For Ag2O (Pn-3m), the question is which pressure yields a density of 7.11 g/cm³ within 0.05 g/cm³. Calculations with SevenNet-0, carried out in SevenNet, provide the answer. No settings other than 0, 3, 6 and 12 GPa were considered in the runs.

Starting at 12 GPa, the result is 7.74 g/cm³.

The current value is too high, and the physics offers a clear guide here: pressure raises the density. Following this, the search turns to 3 GPa, where the value is 7.12 g/cm³. This meets the target of 7.11 g/cm³ within the tolerance, which concludes the search after two runs.